We look for the crystal among 14 crystals of space group Pm whose volume per atom is 21.44 Å³, within 0.60 Å³, and calculate the volume per atom of one candidate at a time with PBEsol in VASP. We already know the mean atomic mass of every candidate and list it below.

| candidate | mean atomic mass (u) |
|---|---|
| Ga2In2Bi3Sb | 140 |
| HfTiGe2O8 | 42 |
| Y7InO12 | 46 |
| Cu4BiAs2PS4 | 64 |
| Hf3SiGe2N8 | 59 |
| Ta2NbSbO10 | 53 |
| In3Sn4SbSe10 | 96 |
| TiNi2IrSi4 | 59 |
| Mg2Hg2Te3Se | 114 |
| Pd3Pt2RuSi3 | 99 |
| Si2SnN4 | 33 |
| Mg3CdHg4O8 | 70 |
| In3Ag5 | 110 |
| Nb3NiSi4 | 56 |

The search draws on a trend among crystals of space group Pm: in earlier results, those with a higher mean atomic mass mostly show a larger volume per atom.

For the first candidate, Hf3SiGe2N8, the calculation gives 13.95 Å³.

Since the value is too low, the search moves to In3Sn4SbSe10, whose mean atomic mass is higher at 96 u. Its result is 26.43 Å³.

The last two results, joined by a straight line, reach the target at a mean atomic mass of about 81 u. Next comes Mg3CdHg4O8, the closest left at 70 u, which gives 14.85 Å³.

The search finds no crystal that meets the target. Its rule and the data collected so far limit the mean atomic mass of the wanted crystal to the range from 70 u to 96 u, but the list of untried candidates contains none in that range. In3Sn4SbSe10 gives the nearest value, 26.43 Å³.